# The biaxial strain in the (0001) plane at which Mo2SeS3 (P3m1) reaches a target band gap

The aim of this experiment is to find the biaxial strain in the (0001) plane at which Mo2SeS3 (P3m1) has a band gap of 1.439 eV, with a tolerance of 0.020 eV. The runs use PBE0@PBE in GPAW. Before these calculations, the crystal structures had been relaxed with PBE+D3(BJ). Within this protocol, a run can be made at each of -3, -1.5, 0, +1.5 and +3 %, and at no setting outside this list.

A first calculation at −1.5 % returns 1.857 eV. The result exceeds the target. With only one run the direction is unclear, so 0 % is tried as a second point and gives 1.819 eV. The change was in the right sense but too small. A run further along, at +3 %, returns 1.429 eV. This value satisfies the tolerance, so the protocol stops at this point.

Each run mentioned above appears once in the table below, in the order of execution.

| strain (%) | band gap (eV) |
|---|---|
| −1.5 | 1.857 |
| 0 | 1.819 |
| 3 | 1.429 |